# Tuning the lattice parameter c of GaInN2 (P3m1) through the share of Ga replaced by Al

The aim is to find the share of Ga replaced by Al that brings the lattice parameter c of GaInN2 (P3m1) to 5.5629 Å within 0.0030 Å. We calculate this with PET-OMat-S in UPET. We compute this quantity only at 0, 33.3, 66.7 and 100 %.

The first run, at 100 %, gives 5.4977 Å. The search starts at one end of the range, where the value turns out too low. The remaining settings all lie on one side, and the run with 66.7 % returns 5.5165 Å. This moves toward the target without reaching it. A further step to 0 % gives 5.5620 Å. This run satisfies the tolerance and completes the search.